Search over thickness of a film with (10-10) faces for a chosen electron affinity of InN (wurtzite)

The task is to find the thickness of a film with (10-10) faces at which InN (wurtzite) has an electron affinity of 4.669 eV, to within 0.020 eV. I use PBE in SIESTA for the runs. The geometries come from a prior relaxation carried out with PBEsol. Only the following settings can be used for a run: 6.1, 9.2, 12.3 and 15.3 Å.

The first run, at 6.1 Å, gives 4.282 eV.

Run one was made at the extreme setting and fell short of the target. With the remaining settings all on one side, 12.3 Å came next. Its result was 4.660 eV.

The search is complete after two runs, as the result falls within the tolerance.